**Selecting from films with (100) faces by ionisation energy**

Using PBE in VASP, we calculate the ionisation energy of one candidate after another from 14 films with (100) faces until one comes within 0.10 eV of 6.23 eV. All structures had first been relaxed with LDA, and the calculations were then done on them. Each candidate's band gap, known from earlier work of this kind, is given in the table that follows.

| candidate | crystal structure | film | band gap (eV) |
|---|---|---|---|
| BeGaAgS3(100) | P-1 | 14.6 Å | 0.913 |
| RbGaClF3(100) | – | 7 Å, Cl at the surface | 5.214 |
| ZnHg4Te5(100) | Imm2 | 6.7 Å | 0.987 |
| RbGaHF3(100) | – | 7 Å, H at the surface | 6.044 |
| ZnO(100) | P4_2/mnm | 5.6 Å | 1.425 |
| Ga2S3(100) | Imm2 | 12.6 Å | 1.968 |
| LiZrSiP(100) | P4/nmm | 3.5 Å | 0.383 |
| Ga3AsP2(100) | I-4m2 | 7.7 Å | 1.021 |
| BaZrGe2(100) | Pmn2_1 | 3.9 Å | 0.160 |
| AlGaO3(100) | C2/m | 11.5 Å | 3.336 |
| Cs2TiIBrCl4(100) | I4mm | 7.4 Å | 1.580 |
| Ga2O3(100) | – | 12 Å, Ga at the surface | 2.453 |
| RbGaBrF3(100) | – | 7 Å, Br at the surface | 4.274 |
| Ge(100) | I4/mmm | 10.3 Å, H-capped | 0.716 |

For films with (100) faces, previous results indicate that the ionisation energy is mostly higher where the band gap is larger. The search makes use of this when choosing the next crystal.

First, RbGaHF3(100) is calculated, giving 7.25 eV.

As the result lies above the target, the next choice is RbGaClF3(100), with a smaller band gap of 5.214 eV. It gives 8.01 eV.

The result for RbGaClF3(100) moved away from the target, against the rule of thumb, so band gap is not all that counts. The search goes on. Since the value exceeds the target, the next candidate should have a smaller band gap. This is AlGaO3(100), at 3.336 eV, which yields 6.70 eV.

From the last two results, a straight line suggests a band gap of about 2.662 eV. The remaining candidate closest to this is Ga2O3(100) (2.453 eV), giving 6.95 eV.

Here the rule of thumb fails, as Ga2O3(100) is further from the target. Since band gap is not all that counts, we proceed with the search. As the result lies above the target, the next choice is Cs2TiIBrCl4(100), with a smaller band gap of 1.580 eV. It gives 6.25 eV.

Since this agrees with 6.23 eV, the crystal sought has been found, after five runs.